Calculations with rev-vdW-DF2 in Quantum ESPRESSO 7.5 are used to find at which strain along [1-100] under uniaxial stress the mean nearest-neighbour distance of GeBiSb3Te7 (P3m1) comes to 3.0353 Å, within 0.0010 Å. Calculations can be done at -2.4, -1.6, -0.8 and 0 % only.

At 0 %, the first run gives 3.0430 Å. The value so far is too high. Since stretching a crystal usually moves its atoms apart, the next setting is -1.6 %. It gives 3.0287 Å. A linear estimate from the last two runs puts the target near -0.86 %. We run at -0.8 %, the closest setting, and get 3.0357 Å. This value is within the tolerance of the target. The search took three runs in total.